We looked for the pressure at which the volume per atom of LiLaMo2O8 (I-4) comes to 12.55 Å³, allowing a tolerance of 0.06 Å³. Each run used PBEsol in VASP 6.6.1. Calculations are available only at the following settings: 0, 2, 4 and 8 GPa.

Starting from 0 GPa, the first result is 13.10 Å³. The value so far is too high. Since pressure lowers the volume per atom, the next setting to try is 4 GPa, which gives 12.43 Å³. Because the target lies between what 0 GPa and 4 GPa gave, we chose 2 GPa, which sits between the two, and got 12.74 Å³. No setting reaches the target within the tolerance. The target of 12.55 Å³ lies between the results for 2 GPa and 4 GPa, which are neighbours, but neither is close enough. The nearer one is 4 GPa, with 12.43 Å³. A straight line between the two results would hit the target at about 3.2 GPa.